The question here is which biaxial strain in the (001) plane gives ZnCdCu4Sn2S8 (P-42m) a band gap of 1.161 eV, within 0.002 eV. It is answered by a series of HSE06 calculations in VASP. The crystal structures were relaxed beforehand with a different method, PBEsol. Calculations are available only at the settings -1, -0.5, 0, +0.5 and +1 %.

The search begins at 0 %, where the result is 1.142 eV. Since the result is too low and its dependence on the setting is not yet known, a second calculation is made at -0.5 %, giving 1.157 eV. The value moved toward the target without reaching it. Continuing in the same direction, a run at -1 % gives 1.162 eV. Since this value is within the tolerance of the target value, no further runs are needed. Interpolation between the runs suggests that 1.161 eV is reached precisely at about -0.900 %.